Locating a target mean nearest-neighbour distance for SiO2 (C2) by scanning the biaxial strain in the (001) plane

Using GPAW 26.7.0 at the PBEsol level, we search for the biaxial strain in the (001) plane that brings the mean nearest-neighbour distance of SiO2 (C2) to 1.6318 Å within 0.0005 Å. Runs are available at -1.5, 0, +1.5 and +3 % and at no intermediate values.

We start at 0 % and obtain 1.6305 Å. At this stage the result is too low. It is known that stretching a crystal usually moves its atoms apart. The search therefore moves to +1.5 %, which yields 1.6329 Å. For the target of 1.6318 Å, the two neighbouring settings 0 % and +1.5 % give results on either side, both outside the tolerance. Closest among them is +1.5 %, with 1.6329 Å. Drawing a straight line between the two results gives about +0.8 %.